For YSc2N3 (C2/m), the strain along [010] under uniaxial stress that gives a density of 4.876 g/cm³, within 0.004 g/cm³, is sought here with PET-OMat-S in UPET. Calculations can be carried out only at the following settings: -1.5, -0.75, 0, +0.75 and +1.5 %.

Starting at 0 %, the result is 4.851 g/cm³. It is known that stretching a crystal usually lowers its density. With the current value too low, the search moves to -1.5 %, and the run returns 4.896 g/cm³. The last two runs, joined by a straight line, put the target near -0.83 %. -0.75 % is the closest available setting and gives 4.873 g/cm³. Here the result falls within the tolerance, which concludes the search.